**The band gap of crystals of space group P3m1 that contain sulfur and a search for a target value**

Here the question is which of 8 crystals of space group P3m1 that contain sulfur has a band gap of 3.881 eV, within 0.080 eV. To answer it, I calculate the band gap with G0W0@LDA in ABINIT, one crystal at a time. For the structures themselves I relied on a prior relaxation with PBE. The mean atomic mass of each candidate is already known and is listed below.

```json
[
  {"candidate": "Al2CS", "mean atomic mass (u)": 24.51},
  {"candidate": "Mg2SeS", "mean atomic mass (u)": 39.91},
  {"candidate": "Cd3Se2S", "mean atomic mass (u)": 87.87},
  {"candidate": "Zn2SeS", "mean atomic mass (u)": 60.45},
  {"candidate": "Ga2CS", "mean atomic mass (u)": 45.88},
  {"candidate": "Mg3Se2S", "mean atomic mass (u)": 43.82},
  {"candidate": "Zn3Se2S", "mean atomic mass (u)": 64.36},
  {"candidate": "CdZnS2", "mean atomic mass (u)": 60.48}
]
```

Among crystals of space group P3m1 that contain sulfur, a higher mean atomic mass mostly goes with a smaller band gap, as earlier results show. This tells me which candidate to try.

I start with Mg3Se2S, whose band gap comes out as 3.708 eV. The value falls short of the target, so I move to Mg2SeS, whose mean atomic mass of 39.91 u is lower. The calculation gives 3.922 eV. This crystal meets the requirement, so no further candidates need to be checked.